The task is to find, among 11 crystals with the Heusler structure, a crystal whose Fermi velocity is 7.44 ×10⁵ m/s within 0.20 ×10⁵ m/s. I run LDA in Quantum ESPRESSO for one candidate after another.

Here is the volume per atom of each candidate, as known from previous calculations.

| candidate | volume per atom (Å³) |
|---|---|
| TaAlNi2 | 12.6 |
| LiAl2Pt | 13.4 |
| NiAu2Sn | 16.0 |
| MnAlFe2 | 10.6 |
| TaInNi2 | 13.7 |
| TiInRh2 | 14.9 |
| TaGaNi2 | 12.5 |
| ScInAu2 | 18.0 |
| ScGaNi2 | 12.8 |
| YInCu2 | 16.8 |
| YPd2Sn | 18.2 |

Earlier results for crystals with the Heusler structure show that those with a larger volume per atom mostly have a higher Fermi velocity. I use this to choose the next candidate.

I start with TaGaNi2. The calculation gives 3.79 ×10⁵ m/s. This is too low, so I take a crystal with a larger volume per atom next: NiAu2Sn, whose volume per atom is 16.0 Å³. It gives 6.48 ×10⁵ m/s. The last two results, joined by a straight line, point to a volume per atom of about 17.2 Å³. I pick YInCu2, the nearest remaining candidate with 16.8 Å³, which gives 6.89 ×10⁵ m/s. A straight line through the last two results puts the target at a volume per atom of about 17.9 Å³. Of the candidates left, ScInAu2 comes nearest (18.0 Å³), and it gives 7.31 ×10⁵ m/s. With this result I have found the crystal I was looking for.